# Searching among crystals of three elements for a given minimum direct gap

The task is to find which of 13 crystals of three elements has a minimum direct gap of 3.22 eV, within 0.20 eV. The minimum direct gap is calculated with PBE in VASP, one candidate at a time. Before these calculations were made, the structures were relaxed with LDA, a different method.

Before any calculation, we have the mean atomic mass of each candidate, as listed below.

```
candidate         mean atomic mass (u)
HfTiO4 (I-4m2)                    48.4
GaAlSb2 (R3m)                     85.1
NbBO4 (I4_1/amd)                  28.0
Sc3GaO6 (R3)                      30.1
InCuTe2 (P-4m2)                  108.4
MgV2O6 (C2/m)                     24.7
VInO4 (Cmcm)                      38.3
Ta3SbO10 (Pmm2)                   58.9
GeSnTe2 (R3m)                    111.6
Li2LuCl5 (I4/m)                   45.8
Ba2Cl2O (Ibam)                    72.3
Zr3HfO8 (P-4m2)                   48.3
RbGaF4 (I-4m2)                    38.5
```

Among crystals of three elements, a higher mean atomic mass has mostly gone together with a smaller minimum direct gap in earlier results, and the search makes use of this.

The first candidate is RbGaF4, whose minimum direct gap comes out as 5.32 eV.

The result lies above the target. We therefore turn to a crystal with a higher mean atomic mass, namely Ba2Cl2O (72.3 u), and obtain 3.29 eV.

This crystal satisfies the search, which ends here after two runs.